At what pressure does the density of NbC (rock salt) come to 8.051 g/cm³, within 0.005 g/cm³? To answer this, we ran calculations with PBEsol in GPAW at a sequence of settings. The set of settings we were able to run comprises 0, 1.5, 3 and 4.5 GPa and nothing else.

We began at 0 GPa and obtained 7.946 g/cm³. The value obtained so far was too low, and since pressure raises the density, the search moved to 1.5 GPa, which gave 7.982 g/cm³.

A linear estimate from the latest two points places the target at roughly 4.4 GPa, and the run at the nearest setting, 4.5 GPa, returned 8.054 g/cm³. The target of 8.051 g/cm³ is therefore met at 4.5 GPa, where the value is 8.054 g/cm³, and three runs were needed to get there.